### Films with (001) faces that contain ruthenium: search by surface energy

This section searches 9 films with (001) faces that contain ruthenium for a surface energy of 2.295 J/m² within 0.070 J/m², calculating one candidate after another with SevenNet-0 in SevenNet 0.13.0. The table lists the mean nearest-neighbour distance of each candidate as obtained in earlier calculations.

| candidate | crystal structure | film | mean nearest-neighbour distance (Å) |
|---|---|---|---|
| NiRuSiGe(001) | P2_1 | 4.7 Å | 2.373 |
| RhRu(001) | C2/m | 8.2 Å | 2.583 |
| RuGe(001) | P2_13 | 7.3 Å | 2.470 |
| RuTe2(001) | Pa-3 | 6.4 Å | 2.586 |
| Fe2Ru(001) | Fmmm | 12.4 Å | 2.427 |
| ZrRuP(001) | Pnma | 3.6 Å | 2.441 |
| RuSi(001) | P2_13 | 7.0 Å | 2.379 |
| RuS2(001) | Pa-3 | 8.4 Å | 2.228 |
| RhRu2(001) | C2/m | 12.3 Å | 2.614 |

Earlier results for films with (001) faces that contain ruthenium show that those with a larger mean nearest-neighbour distance mostly have a higher surface energy. This guides the choice of the next candidate.

Starting with RuTe2(001), the calculated surface energy is 0.565 J/m². Too low. Next: RhRu2(001), with a larger mean nearest-neighbour distance (2.614 Å). Result: 2.282 J/m². RhRu2(001) meets the target with 2.282 J/m².